The question addressed here is at which pressure the mean nearest-neighbour distance of Si3N4 (I-43d) reaches 1.725 Å, within 0.001 Å. It is answered by PBEsol calculations in VASP 6.6.1. The set of settings at which runs are possible is limited to 0, 3, 6 and 12 GPa.

Starting at 0 GPa, the calculation returns 1.748 Å.

The current value is too high. It is known that pressure usually brings the atoms closer together. The search therefore moves to 6 GPa, which yields 1.736 Å.

A straight line through the last two runs reaches the target at about 11.5 GPa. The nearest available setting, 12 GPa, gives 1.725 Å.

Since this is within the tolerance, the search terminates here, having required three runs.

The following table collects all runs described above, in chronological order.

```
pressure (GPa),mean nearest-neighbour distance (Å)
0,1.748
6,1.736
12,1.725
```